This section looks among 11 films with (010) faces for one whose ionisation energy lies within 0.09 eV of 5.67 eV. Each candidate was calculated in turn with r2SCAN in the unnamed code.

The band gap of each candidate is known from earlier calculations and is listed in the following table.

```
candidate        crystal structure    film  band gap (eV)
Cu2GeSe3(010)                   Cc  11.9 Å            0.3
YSc2In2N5(010)                Imm2   9.2 Å            1.4
PbSO3(010)                  P2_1/m   5.3 Å            3.8
In5AsP3N(010)                 Imm2   6.1 Å            0.3
ZrTi3O8(010)                  Cmmm   9.8 Å            1.9
SrCaZn4P4(010)                C2/m   6.0 Å            1.1
Ag2SiTe3(010)               Cmc2_1   7.6 Å            1.3
AlGa3PN3(010)                   Cm   6.7 Å            2.0
GaIn3P4(010)                    Cm   4.1 Å            2.1
Zn2SiO4(010)                  Pbam  14.0 Å            2.6
Li3Al2GaO6(010)               C2/m  12.8 Å            4.2
```

For films with (010) faces, earlier results indicate that the ionisation energy is mostly higher where the band gap is larger. I chose the candidates accordingly. A first calculation for PbSO3(010) gave 6.39 eV. This is too high, so I turned to a crystal with a smaller band gap: Zn2SiO4(010), whose band gap is 2.6 eV. It gave 5.79 eV. From the last two results, a linear estimate pointed to a band gap of about 2.4 eV. Among the remaining candidates, GaIn3P4(010) was closest, with 2.1 eV, and its result was 5.66 eV. That places the crystal within the tolerance, and the search among the candidates ended there.